**Searching crystals that contain silver for a crystal with a target density of states near the Fermi level**

This search looks through 10 crystals that contain silver for a density of states near the Fermi level of 0.525 states/eV per atom, within 0.010 states/eV per atom. I ran PBE+D3 calculations in GPAW for one candidate after another. Structural relaxation was done separately, with PBEsol, before these runs.

The candidates and their known mean atomic mass are as follows.

| candidate | structure | mean atomic mass (u) |
|---|---|---|
| Cu2Ag3AuSn2 | Pm | 110.6 |
| SrZn2Ag | P4/mmm | 81.6 |
| Ag3Sn | Pmmn | 110.6 |
| Cu2Ag3AuSn2 | Amm2 | 110.6 |
| Al2CuAg | P4mm | 56.3 |
| Ag4AsF | R-3m | 87.6 |
| Ag2PSe | R-3m | 81.4 |
| In2Ag3Au | P-6m2 | 125.0 |
| Ag4AsBr | R-3m | 97.7 |
| GaAgTeSe | P3m1 | 96.0 |

Among crystals that contain silver, earlier results indicate that a higher mean atomic mass usually comes with a lower density of states near the Fermi level. This tells me which candidate to try.

1. I started with GaAgTeSe and obtained 0.362 states/eV per atom.
2. Since the value falls short of the target, I took SrZn2Ag, whose mean atomic mass is lower at 81.6 u. The result was 0.530 states/eV per atom.

This crystal is the one I was looking for.